## Target work function of ZrN (rock salt): determination of the required thickness of a film with (110) faces

Sought is the thickness of a film with (110) faces at which ZrN (rock salt) has a work function of 2.07 eV, within 0.02 eV. Calculations with AM05 in SIESTA are used. All structures had been relaxed with LDA before the values were calculated. The settings available for runs are limited to 4.8, 6.4, 8 and 9.6 Å.

The first run, at 4.8 Å, gives 2.51 eV. A result above the target was obtained at the very first setting, which lay at one end of the range. Only one direction was therefore left open, and 8 Å was run next, giving 2.19 eV. Not far enough yet. The next run is made further on, at 9.6 Å, and gives 2.08 eV. The target of 2.07 eV is thus met within the tolerance, and the search is concluded after three runs.